The search covers 11 crystals that contain germanium. Target: a Debye temperature of 417 K, within 8 K. Each run is one PET-OMat-S calculation in UPET for one candidate.

Earlier calculations give the volume per atom of each candidate:

\begin{tabular}{lrr}
\hline
candidate & structure & volume per atom (Å³) \\
\hline
Zr3Ta3NiGe2 & P-62m & 18.069 \\
Ti4Ni4PtSi2Ge & Pm & 13.857 \\
Mn6GePb & P4/mmm & 13.182 \\
ZrFe6Ge4 & R-3m & 13.553 \\
Zn2CuAuGe2 & R3m & 17.844 \\
CoPtSiGe & Pm & 14.384 \\
Ge3Pb & P6\_3mc & 28.662 \\
La2Zn6Ge2Sn & Amm2 & 20.628 \\
Mg2GeSnO6 & R3 & 10.719 \\
Y2Au2GeSn & P3m1 & 22.565 \\
Si4Ge5Pb & R3m & 23.869 \\
\hline
\end{tabular}

Among crystals that contain germanium, earlier results link volume per atom and Debye temperature: those with a larger volume per atom mostly have a lower Debye temperature. This helps us pick.

1. The search begins with La2Zn6Ge2Sn, which gives 275 K.
2. Since the result is too low, we choose a crystal with a smaller volume per atom. This is Ti4Ni4PtSi2Ge, at 13.857 Å³. Its result is 419 K.

This is the crystal we wanted. It took two runs.